## A target elastic constant C11 sought across crystals of three elements

The aim is to identify, among 12 crystals of three elements, a crystal whose elastic constant C11 is 639.76 GPa to within 8.00 GPa. Candidates are calculated one after another with MACE-MPA-0 using MACE.

The table below lists, for each candidate, the volume per atom obtained in earlier calculations.

```
candidate  structure  volume per atom (Å³)
Zr5SnN8         R-3m                  13.8
In2Ni3Au      P6/mmm                  17.2
HfTaC           P3m1                  15.0
TiCr3Si4          R3                  13.1
Fe2PdIr       P4/mmm                  13.8
Ti2AlN3       P6_3mc                  11.5
TaAl2Co        I-4m2                  14.5
Fe4Co3Ni       Im-3m                  11.7
CrMo2N3        P-3m1                   9.5
ZnCS3           R-3c                  17.7
La2CoO4       I4/mmm                  13.8
Fe5Co3Pt2     P4/mmm                  12.7
```

Earlier results for crystals of three elements show that those with a larger volume per atom mostly have a lower elastic constant C11. This guides the choice of the next candidate. Calculated first, Fe5Co3Pt2 has an elastic constant C11 of 299.52 GPa. Too low, so the search moves to a smaller volume per atom. CrMo2N3, with 9.5 Å³, gives 635.59 GPa. This crystal is the one that was sought, and the search ends here.